Task: find the strain along [110] under uniaxial stress at which the uniaxial stress of GeO2 (rutile) reaches 3.370 GPa, within 0.700 GPa. Calculations with PET-OMat-S in UPET. Runs are available only at -2, -1, +1 and +2 %.

The first calculation, at −2 %, gives −7.962 GPa. Because more stretching needs more tensile stress, a value that is too low calls for a step toward −1 %. Run at −1 %: −3.841 GPa. Estimate by straight line: +0.7 %. Next run at +1 %: 3.384 GPa. The result is close enough to 3.370 GPa. Search ends.